**A target Debye temperature among crystals of three elements**

We look among 10 crystals of three elements for one whose Debye temperature is 149.80 K, to within 20.00 K. Each candidate is calculated separately with MS2 in VASP. Here is the mean nearest-neighbour distance of each candidate, known from earlier calculations:

| candidate | structure | mean nearest-neighbour distance (Å) |
|---|---|---|
| ZrPtSn | half-Heusler | 2.7453 |
| ScInN2 | P4/mmm | 2.2889 |
| ScIn3N4 | Pm-3m | 2.3102 |
| Sc3InN4 | Pm-3m | 2.2740 |
| ZrPdSn | half-Heusler | 2.7384 |
| CsGeCl3 | cubic perovskite | 2.8504 |
| CsCdCl3 | cubic perovskite | 2.8513 |
| CsPbCl3 | cubic perovskite | 3.0678 |
| Ca3GeAs | Pm-3m | 2.9623 |
| CsSnCl3 | cubic perovskite | 3.0068 |

For crystals of three elements, earlier results point one way: a larger mean nearest-neighbour distance mostly comes with a lower Debye temperature. The choice of candidate follows this.

First candidate: ZrPdSn. Its Debye temperature comes out at 332.03 K. Too high, so we go to a larger mean nearest-neighbour distance: CsSnCl3 (3.0068 Å), which gives 177.37 K. A straight line through the last two results puts the target at a mean nearest-neighbour distance of about 3.0546 Å. Of the candidates left, CsPbCl3 comes nearest, at 3.0678 Å, and gives 160.27 K. That matches the target of 149.80 K, so this crystal is the one, found after three runs.